# Search among crystals of two elements for a given effective hole mass

Among 15 crystals of two elements, one with an effective hole mass of 1.300 mₑ, within 0.050 mₑ, is to be found. Candidates are calculated one at a time with LDA in SIESTA. The candidates and their minimum direct gap, taken from earlier calculations:

```
candidate    structure  minimum direct gap (eV)
TiO2          fluorite                    1.829
V2O5              C2/c                    1.357
Ge3N4             P31c                    2.450
SnC             P6_3mc                    1.165
ZnTe               R3m                    1.303
AlAs       zinc blende                    2.099
CdTe          wurtzite                    0.735
MoSe2         P6_3/mmc                    1.484
Li3As           P6/mmm                    1.197
MoS2               R3m                    1.838
Si5Sn3           P-43m                    0.545
GeC        zinc blende                    3.745
InI               Cmcm                    0.916
Li3N            P6/mmm                    1.475
Si9Ge5             R3m                    0.883
```

Previous results for crystals of two elements indicate that a larger minimum direct gap mostly comes with a larger effective hole mass. Candidates were chosen with this in mind.

1. For TiO2, taken first, the effective hole mass is 0.577 mₑ.
2. Too low. Next comes Ge3N4, whose minimum direct gap is larger (2.450 eV). Result: 1.329 mₑ.

This crystal is the one sought, and the search ends.